We search 10 crystals of two elements for one with a maximum zone-centre phonon frequency without LO shift of 510 cm⁻¹ to within 20 cm⁻¹, computing each candidate in turn with MS2 in VASP 6.6.1. The table lists the bulk modulus for every candidate, taken from previous calculations.

\begin{tabular}{lr}
\hline
candidate & bulk modulus (GPa) \\
\hline
HfN (rock salt) & 295 \\
TaC (rock salt) & 348 \\
GePb (zinc blende) & 43 \\
InN (rock salt) & 167 \\
InN (wurtzite) & 142 \\
SiPb (zinc blende) & 48 \\
ScN (rock salt) & 220 \\
InSb (zinc blende) & 43 \\
GaN (wurtzite) & 189 \\
InAs (zinc blende) & 56 \\
\hline
\end{tabular}

Guided by earlier results for crystals of two elements, in which the maximum zone-centre phonon frequency without LO shift is mostly higher where the bulk modulus is higher, the search proceeds accordingly.

1. First, InN (rock salt) is calculated, yielding 269 cm⁻¹.
2. This is too low, so a crystal with a higher bulk modulus follows: HfN, with 295 GPa. It gives 510 cm⁻¹.

The search concludes with this crystal, which matches the target.